## Matching a target minimum direct gap across crystals of space group P3m1 that contain selenium

The goal is a minimum direct gap of 0.704 eV, within 0.030 eV, among 8 crystals of space group P3m1 that contain selenium. We calculate candidates one by one with PBE+D3(BJ) in VASP.

Earlier calculations give the volume per atom for every candidate, as the following table shows.

<table>
<tr><th>candidate</th><th>volume per atom (Å³)</th></tr>
<tr><td>Bi5AsTe3Se3</td><td>29.9</td></tr>
<tr><td>ZnCdSe2</td><td>25.6</td></tr>
<tr><td>Hf3PtSe5S3</td><td>22.4</td></tr>
<tr><td>MgPbSeS</td><td>27.1</td></tr>
<tr><td>WMoTe3Se</td><td>23.0</td></tr>
<tr><td>Bi5AsTe5Se4</td><td>29.9</td></tr>
<tr><td>ZrPtSe2S2</td><td>21.9</td></tr>
<tr><td>TiSn3Se5S3</td><td>23.4</td></tr>
</table>

Among crystals of space group P3m1 that contain selenium, a larger volume per atom mostly goes with a smaller minimum direct gap, according to earlier results. This guides which candidate we try.

We start with WMoTe3Se, which gives 1.091 eV.

Too high, so we pick MgPbSeS, with a larger volume per atom of 27.1 Å³, and get 0.463 eV.

Fitting a straight line to the last two results gives about 25.5 Å³ for the volume per atom. The closest candidate left is ZnCdSe2 (25.6 Å³), which yields 0.706 eV.

That makes this crystal the one we want, and we stop here.